## How the strain along [110] under uniaxial stress controls the density of Fe3NiN (Pm-3m)

The question is this. At which strain along [110] under uniaxial stress does the density of Fe3NiN (Pm-3m) reach 7.844 g/cm³, within 0.004 g/cm³? Calculations with PBEsol in VASP will answer it. Runs are possible at -1.5, -0.75, 0, +0.75 and +1.5 %, and at no other setting.

A first calculation at 0 % yields 7.800 g/cm³.

So far the result is too low. It is known that stretching a crystal usually lowers its density. The search therefore moves to -1.5 %. The value there is 7.843 g/cm³. The result is close enough to 7.844 g/cm³. The search is complete after two runs.